Which of the crystals that contain iron has the wanted mean nearest-neighbour distance

Which of 10 crystals that contain iron has a mean nearest-neighbour distance of 2.479 Å, within 0.020 Å? I calculated the mean nearest-neighbour distance for one candidate at a time, using PBEsol in VASP.

Below is the mean atomic mass of each candidate, which is already known.

\begin{tabular}{lr}
\hline
candidate & mean atomic mass (u) \\
\hline
FeNi6Sn (P4/mmm) & 65.8 \\
Zr2Fe4SnC (P4/mmm) & 67.1 \\
Al2Fe6C (P4/mmm) & 44.6 \\
GaFe2O4 (Imma) & 35.1 \\
FeNi3 (Pmmn) & 58.0 \\
Fe3NiP (Pm-3m) & 51.4 \\
FeCo2Pt (Pmmm) & 92.2 \\
Fe2NiPtB4 (Pm) & 51.1 \\
MnFe2Pd5Pt2 (P4mm) & 108.9 \\
FeHSe2 (Pnnm) & 53.7 \\
\hline
\end{tabular}

Earlier results for crystals that contain iron point to a rule that holds for most of them: a higher mean atomic mass goes with a larger mean nearest-neighbour distance. The candidates were picked on that basis. For Fe2NiPtB4, the first candidate, the result is 1.971 Å. The value is too low, so a higher mean atomic mass is needed. FeCo2Pt, at 92.2 u, gives 2.471 Å. So this crystal is the one that was wanted, and no further candidates need to be checked.